At what biaxial strain in the (001) plane does the volume per atom of Al4NiCuW2 (P4/mmm) come to 14.435 Å³, within 0.020 Å³? Calculations with PET-OMat-S in UPET 0.3.1 answer this. The available settings are limited to -0.8, 0, +0.8 and +1.6 %.

Starting at 0 %, the result is 14.263 Å³. Our current value is too low, and stretching a crystal usually gives it more volume. The search therefore moves to +1.6 %, which gives 14.490 Å³. The results at 0 % and +1.6 % enclose the target, so +0.8 % comes next. It yields 14.428 Å³. The result falls within the tolerance, so the search is finished after three runs.